# Finding the biaxial strain in the (100) plane that gives Cs2Li2SiO4 (P-1) a target band gap

This search asks which biaxial strain in the (100) plane gives Cs2Li2SiO4 (P-1) a band gap of 5.54 eV, within 0.02 eV. The calculations are done with HSE06@PBE in GPAW. Before these calculations, all structures had been relaxed with PBE. Runs can be done at -3.6, -2.4, -1.2 and 0 %, but not at any setting in between or beyond.

Our starting point is 0 %, which gives 5.42 eV. Starting at one end of the range gave a value below what we want. From here the search can only go one way, so we try −1.2 %. The result is 5.55 eV. That is close enough to the target of 5.54 eV, so the search ends after two runs. Exactly 5.54 eV would correspond to about −1.11 %, interpolating between the runs.